# Which of the films that contain gallium meets a target electron affinity

Which of 13 films that contain gallium has an electron affinity of 3.6 eV, within 0.1 eV? The electron affinity is calculated with optB88-vdW in SIESTA 5.4.2, one candidate at a time. The structures used here had been relaxed beforehand with a different method, PBEsol. Earlier calculations already give the band gap of each candidate:

| candidate | crystal structure | film | band gap (eV) |
|---|---|---|---|
| GaInSbP(11-20) | R3m | 8.4 Å | 0.90 |
| GaIn2P3(11-20) | P3m1 | 10.1 Å | 1.10 |
| GaBP2(11-20) | P3m1 | 7.0 Å | 1.00 |
| GaIn4P5(100) | Imm2 | 6.1 Å | 0.60 |
| GaInSbAs(11-20) | P3m1 | 6.5 Å | 0.69 |
| Ga2InAs3(11-20) | P3m1 | 4.1 Å | 1.62 |
| Ga2InP3(010) | Imm2 | 5.9 Å | 0.24 |
| AlGa3In2N6(10-10) | P31m | 9.9 Å | 1.29 |
| GaIn2As3(100) | I-4m2 | 4.2 Å | 1.24 |
| GaIn3N4(010) | Cm | 3.4 Å | 1.36 |
| Al3GaO6(0001) | – | 9 Å, Ga at the surface | 4.06 |
| AlGaO3(10-11) | R-3 | 16.1 Å | 2.71 |
| LiGaO2(11-20) | R-3m | 8.7 Å | 2.61 |

Earlier results for films that contain gallium show that those with a larger band gap mostly have a smaller electron affinity, which helps guide the choice.

The search opens with AlGa3In2N6(10-10), and the result is 4.3 eV.

The result is above the target. Moving to a larger band gap, we try LiGaO2(11-20) (2.61 eV), which gives 3.5 eV.

That matches 3.6 eV closely enough, so this crystal is the one.